### Finding the biaxial strain in the (0001) plane at which MoS2 (P6_3/mmc) reaches a target band gap

At which biaxial strain in the (0001) plane does the band gap of MoS2 (P6_3/mmc) reach 0.79 eV, within 0.01 eV? We answer this with PBE+D3(BJ) calculations in GPAW 26.7.0. You can only run the calculation at the following settings: -3, -1.5, 0, +1.5 and +3 %.

Starting at 0 %, we obtain 0.76 eV. The value lies below the target, and one run alone does not show the direction. So we also calculate at -3 % and get 0.84 eV. From a straight line through the last two points, the target should lie near -1.1 %. The closest setting we can use is -1.5 %, and there the result is 0.79 eV. This is within the tolerance, so the search ends here.